For LiNbO3 (R3c), the aim is to locate the biaxial strain in the (10-10) plane at which the mean nearest-neighbour distance equals 1.9270 Å within 0.0005 Å. The runs below were done with PET-OMat-S in UPET. For this question the available runs cover -1.5, -1, -0.5 and 0 % only.

A first calculation at 0 % returns 1.9376 Å.

So far the result is too high. It is known that stretching a crystal usually moves its atoms apart, so -1 % is the natural next step, and it gives 1.9301 Å.

A straight line through the last two runs reaches the target at about -1.41 %. The nearest available setting is -1.5 %, which gives 1.9267 Å.

This meets the target of 1.9270 Å within the tolerance, and the search is complete.